The question is at which strain along [1-100] under uniaxial stress the density of Ta2NbN3 (P-6m2) reaches 12.661 g/cm³, within 0.009 g/cm³. Calculations with MACE-MPA-0 in MACE are used to answer it. Only the settings -1.6, -0.8, 0, +0.8 and +1.6 % were available for the calculations.

The series began at 0 %, with a result of 12.620 g/cm³.

The present result is too low, and because stretching a crystal usually lowers its density, the appropriate side of the range is clear. The next run, at -1.6 %, returned 12.711 g/cm³.

The last two results, joined by a straight line, indicate roughly -0.72 %. At -0.8 %, the closest setting, the result was 12.666 g/cm³.

The target is thus met within the tolerance, and the search concludes.